The strain along [110] under uniaxial stress at which BiClO (P4/nmm) reaches a target band gap

We sought the strain along [110] under uniaxial stress at which the band gap of BiClO (P4/nmm) reaches 2.517 eV, within 0.007 eV, using PBE+D3(BJ) calculations in VASP. Runs can be performed at 0, +1.5, +3 and +4.5 %, and at no other setting.

A first calculation at 0 % yielded 2.654 eV. Starting at the limit of the range, the first run gave too high a value. The remaining settings all lie on one side of it. Of these, +1.5 % comes next. Its run gives 2.625 eV. Since the last step moved toward the target without reaching it, we went on to +4.5 %. This gave 2.517 eV. This meets the tolerance. In total, the search required three runs.